Using PBE0@PBE in GPAW 26.7.0, the band gap was computed candidate by candidate to find, among 14 crystals of space group R3m, one at 1.66 eV within 0.20 eV. All calculations used structures previously relaxed with PBE+D3(BJ). For all candidates, the mean atomic mass was available beforehand and is listed below.

```json
[
  {"candidate": "Mg2PBr", "mean atomic mass (u)": 40},
  {"candidate": "Al2TeSe", "mean atomic mass (u)": 65},
  {"candidate": "MoSeS", "mean atomic mass (u)": 69},
  {"candidate": "In2PI", "mean atomic mass (u)": 97},
  {"candidate": "NaHS", "mean atomic mass (u)": 19},
  {"candidate": "AlBPN", "mean atomic mass (u)": 21},
  {"candidate": "LiPO3", "mean atomic mass (u)": 17},
  {"candidate": "NaLuH2F2", "mean atomic mass (u)": 40},
  {"candidate": "LiSbNF", "mean atomic mass (u)": 40},
  {"candidate": "InBiSe3", "mean atomic mass (u)": 112},
  {"candidate": "RbNaI2O8", "mean atomic mass (u)": 41},
  {"candidate": "BiSbS3", "mean atomic mass (u)": 85},
  {"candidate": "RbNaBr2O8", "mean atomic mass (u)": 33},
  {"candidate": "CaMgPCl", "mean atomic mass (u)": 33}
]
```

Among crystals of space group R3m, a higher mean atomic mass had mostly gone with a smaller band gap in earlier results, and this was used to select the next candidate.

1. We began with LiSbNF, which gave 3.03 eV.
2. The value lay above the target, and the search moved to a higher mean atomic mass. The candidate Al2TeSe, with a mean atomic mass of 65 u, gave 2.23 eV.
3. A linear estimate from the last two results indicated a mean atomic mass of about 83 u. The nearest remaining candidate, BiSbS3 (85 u), yielded 1.32 eV.
4. From a straight line through the two latest results, the target was expected near a mean atomic mass of 78 u. We therefore calculated MoSeS, with 69 u, and obtained 1.77 eV.

The result met the target of 1.66 eV within the tolerance, and this crystal was taken as the one sought.